We look for the biaxial strain in its plane at which the mean nearest-neighbour distance of Ga2In2Se3S (single layer) reaches 2.5299 Å within 0.0030 Å, and answer this with r2SCAN calculations in GPAW 26.7.0. Only the settings 0, +1.2, +2.4 and +4.8 % are open to calculation.

The search begins at +2.4 %, where the result is 2.5406 Å.

The current result is too high. It is known that stretching a crystal usually moves its atoms apart. The search accordingly steps to 0 %, where the value becomes 2.5154 Å.

From a linear estimate through the last two runs, the target lies at about +1.4 %. The closest setting we can use is +1.2 %, which gives 2.5278 Å.

This lies within the tolerance of the target, so the search ends.